Using CP2K with PBE+D4, we search for the biaxial strain in the (001) plane at which the density of Sr2SeSO2 (Cc) equals 4.01 g/cm³ to within 0.01 g/cm³. For this question, results are available only for 0, +1, +2 and +3 %.

We start with +2 % and obtain 3.97 g/cm³. We know that stretching a crystal usually lowers its density. With the current value too low, this points to +1 % as the next setting, and the run there gives 4.01 g/cm³. The result is within the tolerance of the target value, so no further runs are needed. In total the search took two runs.